The aim is to find, among 11 films with (100) faces that contain sulfur, a crystal whose ionisation energy is within 0.06 eV of 6.01 eV. Each candidate is calculated in turn with r2SCAN in the unnamed code.

From earlier calculations, the candidates have the following band gaps.

| candidate | crystal structure | film | band gap (eV) |
|---|---|---|---|
| Pb7SeS6(100) | C2/m | 8.6 Å | 1.0 |
| Mg2InCuS4(100) | I-42m | 11.2 Å | 1.5 |
| InAgS2(100) | Pna2_1 | 10.5 Å | 1.2 |
| MgZn4S5(100) | Imm2 | 7.6 Å | 3.2 |
| Mg2CdSeS2(100) | Cmc2_1 | 12.3 Å | 3.1 |
| Ag3AsS4(100) | Pmn2_1 | 15.5 Å | 1.3 |
| Ag2S3(100) | Fdd2 | 15.0 Å | 1.2 |
| Sr2ZnCu2S2O2(100) | I4/mmm | 6.0 Å | 0.7 |
| AlCu2BS4(100) | I-4 | 10.1 Å | 1.1 |
| ZnCd2Se2S(100) | I-4m2 | 8.4 Å | 1.9 |
| MgCdHg3S5(100) | Imm2 | 4.1 Å | 1.8 |

Earlier results for films with (100) faces that contain sulfur show that those with a larger band gap mostly have a higher ionisation energy, which guides the choice. For the first candidate, Mg2InCuS4(100), the ionisation energy is 5.15 eV. Too low. The next candidate has a larger band gap: ZnCd2Se2S(100), at 1.9 eV, gives 5.99 eV. This result is within tolerance of the target, so this is the crystal sought.